The aim is a minimum direct gap of 0.383 eV for Al2SbP (R3m), within 0.008 eV, and the setting to vary is the biaxial strain in the (0001) plane. Each run is a PBEsol calculation in GPAW. My calculations are limited to the following settings: -2, -1, 0, +1 and +2 %.

I begin at 0 %, which gives 0.424 eV.

So far the result is too high, but one point alone does not show the direction. At -2 % I obtain 0.492 eV.

From a straight line through the two latest points I estimate about +1.2 %. So I run at +1 %, the nearest setting available, and find 0.381 eV.

That meets the target 0.383 eV within the tolerance, and I stop.

For reference, here are all of these runs in the order I carried them out.

```
strain (%)	minimum direct gap (eV)
0	0.424
-2	0.492
1	0.381
```